To identify which of 12 crystals that contain antimony has a formation energy of -0.7159 eV/atom within 0.0900 eV/atom, we compute the formation energy of individual candidates sequentially with LDA in SIESTA 5.4.2. The following table gives the known mean atomic mass for all candidates.

| candidate | structure | mean atomic mass (u) |
|---|---|---|
| Li3Sb | P6_3/mmc | 35.6 |
| CaSbO3 | cubic perovskite | 42.0 |
| Sb2PBrO | P4/nmm | 74.1 |
| SnBiSbTe4 | R3m | 137.1 |
| ZnSiSb2 | P3m1 | 84.2 |
| Bi3Sb3Te6Se2S | Cm | 129.9 |
| CrSbO3 | R3c | 44.4 |
| Ga2InSbAs2 | P3m1 | 87.6 |
| CoSnSb2 | R3m | 105.3 |
| Cu3SbS4 | I-42m | 55.1 |
| Na2SbPN4 | I-4 | 31.8 |
| PtSb2 | P-3m1 | 146.2 |

Within crystals that contain antimony, a higher mean atomic mass has mostly been found together with a higher formation energy in previous results, and this observation informs which candidate is examined next.

1. We begin with CrSbO3, for which the formation energy comes out as -1.9131 eV/atom.
2. The result being too low, the search proceeds to CoSnSb2, whose mean atomic mass of 105.3 u is higher. It returns 0.3357 eV/atom.
3. A linear estimate places the target at a mean atomic mass of about 76.8 u. Among the candidates still available, Sb2PBrO (74.1 u) lies nearest and returns -0.7309 eV/atom.

This crystal is therefore the one sought, and the search ends after three runs.